Which share of Sb replaced by As brings the mean nearest-neighbour distance of MnSb (NiAs type) to 2.7900 Å, within 0.0100 Å? Calculations with PBE, done in CP2K, settle this. Only the settings 0, 25, 50, 75 and 100 % can be computed.

Start at 50 %. The run gives 2.6555 Å. The result lies below the target. A second run at 25 % is needed to find the direction. It gives 2.7123 Å.

Not far enough yet. Going further, to 0 %, gives 2.7854 Å. This matches 2.7900 Å within the tolerance. The search stops after three runs.

Below is the full list of runs, in the order they were carried out.

| share replaced (%) | mean nearest-neighbour distance (Å) |
|---|---|
| 50 | 2.6555 |
| 25 | 2.7123 |
| 0 | 2.7854 |